We seek the biaxial strain in the (100) plane for which the calculated density of Ba2TiSnO6 (P4/mmm) equals 6.650 g/cm³ within 0.010 g/cm³. All runs use rigid-ion Morse in LAMMPS 22 Jul 2025. The setting can take only the values -1, 0, +1 and +2 %, and each run uses one of these.

We begin at -1 %, which yields 6.742 g/cm³.

The current value is too high, and stretching a crystal usually lowers its density. Accordingly, +1 % is chosen next. It gives 6.557 g/cm³.

A straight line through the last two runs reaches the target at about 0.0 %. The nearest available setting is 0 %, which gives 6.650 g/cm³.

This agrees with the target of 6.650 g/cm³ to within the tolerance, which ends the search after three runs.